We had 16 crystals of space group I4/mcm and wanted one with a longitudinal speed of sound of 4.76 km/s, give or take 0.20 km/s. Each candidate took its own PBEsol calculation in the unnamed code, one after the other.

From earlier calculations we already had the volume per atom of each candidate, listed below.

| candidate | volume per atom (Å³) |
|---|---|
| Ir3Ge | 14.13 |
| SrTiO3 | 11.76 |
| CsInS2 | 29.25 |
| In2Rh | 19.54 |
| La2Zn | 26.95 |
| In2Co | 18.26 |
| In2Ir | 19.64 |
| CoGe2 | 13.54 |
| CoMo2 | 13.61 |
| Th2AlH4 | 13.14 |
| Th2InH4 | 13.69 |
| Al5Co | 15.24 |
| V2Co | 12.20 |
| Al5Cu | 16.12 |
| AlInTe2 | 28.89 |
| InAu2 | 20.37 |

The choice was guided by earlier results for crystals of space group I4/mcm, where those with a larger volume per atom mostly had a lower longitudinal speed of sound. First up was V2Co. Its longitudinal speed of sound was 6.62 km/s. It was too high, so we went for a crystal with a larger volume per atom. That was In2Ir, at 19.64 Å³, and it came out at 3.85 km/s. We drew a straight line through the last two points, which hit the target at a volume per atom of about 17.20 Å³. The closest remaining candidate was In2Co (18.26 Å³), and it came out at 3.63 km/s. This time the rule of thumb failed. In2Co took us further from the target, so the volume per atom was not all that counted. We kept going. With the result below the target, we chose Th2InH4, which had a smaller volume per atom at 13.69 Å³, and got 4.37 km/s. It was too low, so we went for a crystal with a smaller volume per atom. That was Th2AlH4, at 13.14 Å³, and it came out at 4.64 km/s. Th2AlH4 met the target with 4.64 km/s, after five runs.